At which biaxial strain in the (001) plane does the in-plane stress of GaAs (zinc blende) reach 1.110 GPa, within 0.100 GPa? We answer this with GFN1-xTB calculations in tblite. The accessible settings are restricted to -1.5, -0.75, +0.75 and +1.5 %.

The first run, at −0.75 %, gives −0.628 GPa. The current value is too low, and more stretching needs more tensile stress. The search therefore moves to +1.5 %, with 1.168 GPa. This is within tolerance, and the search ends.